The volume per atom of Al2NiRu (Cmmm) should reach 12.518 Å³, within 0.010 Å³. The strain along [100] under uniaxial stress needed for this is found by PBEsol calculations in VASP. Results can be obtained for 0, +1, +2 and +3 %, but not for intermediate or other settings.

We start at 0 % and obtain 12.481 Å³. Because stretching a crystal usually gives it more volume, a value that is too low points to the next setting, +2 %. It gives 12.596 Å³. By linear estimate from the last two runs, the target lies at about +0.6 %. The run at +1 %, the nearest setting available, gives 12.539 Å³. No available setting reaches the target of 12.518 Å³ within tolerance. The results for the neighbouring settings 0 % and +1 % bracket it, but neither is close enough. The closest is +1 %, with 12.539 Å³, and a straight line between the two results reaches the target at about +0.6 %.